In this exercise we ask at which biaxial strain in the (001) plane the mean nearest-neighbour distance of AlInAsP (Pmm2) reaches 2.4545 Å, within 0.0020 Å. We answer the question with PET-MAD-S 1.6+D3(BJ) calculations in UPET. For this task, the runs have been set up at -1.2, 0, +1.2 and +2.4 % and at no other settings.

At 0 %, where we start, the calculation gives 2.4448 Å. Since the value is too low and stretching a crystal usually moves its atoms apart, there is no need to test settings on the other side. The next run, at +2.4 %, produces 2.4652 Å.

A straight line through the last two runs reaches the target at about +1.1 %. The nearest available setting is +1.2 %, and it gives 2.4548 Å. This lies within the tolerance of the target, so the search ends here.